The target is a strain normal to the plane of -1.406 % for Si3GeSn4 (Pmm2), within 0.200 %. The setting to vary is biaxial strain in the (010) plane. Each run uses PBEsol in GPAW 26.7.0. The settings at which a calculation may be performed are restricted to -2.4, -1.2, +1.2 and +2.4 %.

The first result is 0.890 %. It comes from the run at -1.2 %.

So far the result was too high. It is known that a crystal that is stretched in a plane usually gets thinner across it. That pointed to +1.2 % as the next setting. The run gave -0.731 %.

A linear estimate puts the target near +2.2 %. The nearest setting available is +2.4 %. There the result is -1.479 %.

The value is close enough to the target. No further runs are needed.